Here the question is which of 12 films with (111) faces reaches an ionisation energy of 5.6 eV, give or take 0.2 eV. The ionisation energy is computed for one candidate at a time, with HSE06@PBE in GPAW. The atomic positions and cell shapes had already been relaxed with PBEsol, not with the method used for these calculations.

Earlier calculations provide the band gap of all candidates, listed here.

| candidate | crystal structure | film | band gap (eV) |
|---|---|---|---|
| Li2Te(111) | antifluorite | 11.2 Å | 3.5 |
| PbF2(111) | fluorite | 10.2 Å | 5.6 |
| Rb2Se(111) | antifluorite | 18.4 Å | 2.6 |
| Na3AgO2(111) | – | 13 Å, Ag at the surface | 1.5 |
| K2Na4S3(111) | – | 11 Å, K at the surface | 2.2 |
| KNa3O2(111) | – | 13 Å, K at the surface | 1.8 |
| Na2O(111) | antifluorite | 9.6 Å | 3.0 |
| CaBrCl(111) | – | 8 Å, Br at the surface | 6.2 |
| SrCl2(111) | fluorite | 12.0 Å | 6.6 |
| CaICl(111) | – | 8 Å, I at the surface | 5.6 |
| Na3LiO2(111) | – | 13 Å, Li at the surface | 3.6 |
| Si4Cl(111) | – | 13 Å, H-capped, Cl at the surface | 1.5 |

We can use a trend from earlier results for films with (111) faces: those with a larger band gap mostly show a higher ionisation energy.

1. Starting with PbF2(111), we obtain 7.6 eV.
2. The value is too high. Na3LiO2(111), whose band gap is smaller at 3.6 eV, comes next and gives 5.5 eV.

That is within the tolerance, so the search ends with this crystal.